# How a crystal with a target effective electron mass is picked out from crystals of space group Cm

Among 14 crystals of space group Cm, the one with an effective electron mass of 0.09 mₑ is to be found, to within 0.01 mₑ. The candidates are calculated one at a time in VASP with r2SCAN.

Before the search is started, the known values of band gap for the candidates are listed, taken from earlier calculations.

| candidate | band gap (eV) |
|---|---|
| Al4In2Sb3As3 | 0.73 |
| In4Br3Cl | 1.31 |
| Y3Sc2InN6 | 0.89 |
| BaAg2GeSeS3 | 0.86 |
| Ga4SbAsP2 | 0.45 |
| ScAl2GaN4 | 3.54 |
| YSc2AlN4 | 0.82 |
| KPH2SeO3 | 4.57 |
| ScAl4Ga3N8 | 3.61 |
| Al3GaSe6 | 1.38 |
| Mg3Zn2Se2S3 | 2.92 |
| Mg2ZnCd3O6 | 1.05 |
| AlGaSb4N6 | 1.33 |
| Y2In3BN6 | 0.89 |

Among crystals of space group Cm, a larger band gap has mostly been found together with a larger effective electron mass in earlier results. The search is guided by this rule.

A value of 0.26 mₑ is obtained for In4Br3Cl, the first candidate. The result lies above the target. For this reason Ga4SbAsP2 is taken next, as its band gap is smaller (0.45 eV). A value of 0.09 mₑ is obtained. The target, 0.09 mₑ, is met within the tolerance, so the search ends with this crystal after two runs.